### Which of the crystals of space group R-3m has the wanted density

I looked for a crystal among 16 crystals of space group R-3m whose density is 5.833 g/cm³, allowing 0.200 g/cm³ either way, using PBEsol in VASP 6.6.1 on one candidate at a time. The candidates and their mean atomic masses, which are already known:

```
candidate   mean atomic mass (u)
Ba2N                          96
Al2Cu3                        49
SrZnO2                        46
Cs2LiGaCl6                    56
Hf2Ta2NbC5                    87
MgZrN2                        36
TiPbN2                        71
MgZnO2                        30
LiMoS2                        42
LiVTe2                        78
Al2CO                         20
K4AsF                         42
LiBiS2                        70
TiNb6N7                       50
Nb5C2N3                       53
TiNbCo4                       63
```

Among crystals of space group R-3m, a higher mean atomic mass has mostly gone with a higher density in earlier results, so I let that guide which candidate to try.

I start with LiBiS2, which gives 5.598 g/cm³. To bring the value up I go to a higher mean atomic mass: LiVTe2 at 78 u gives 5.761 g/cm³. The result for LiVTe2 is 5.761 g/cm³, which meets the target. In total I made two runs.